Biaxial strain in the (0001) plane needed for a chosen in-plane stress in HfSe2 (CdI2 type)

At which biaxial strain in the (0001) plane does the in-plane stress of HfSe2 (CdI2 type) reach -4.51 GPa, within 0.40 GPa? We answer this with PBE+D3(BJ) calculations in GPAW 26.7.0. The available settings are -3, -1.5, +1.5 and +3 %. No other settings can be run.

The first run, at +1.5 %, gives 2.00 GPa. So far the result is too high. We know that more stretching needs more tensile stress. This points to -1.5 %, which gives -2.25 GPa. The linear estimate is about -3.1 %. We use -3 %, the nearest setting, and obtain -4.33 GPa. That is close enough to -4.51 GPa. The search stops after three runs.

All runs described above are listed here in order.

\begin{tabular}{lr}
\hline
strain (\%) & in-plane stress (GPa) \\
\hline
1.5 & 2.00 \\
-1.5 & -2.25 \\
-3 & -4.33 \\
\hline
\end{tabular}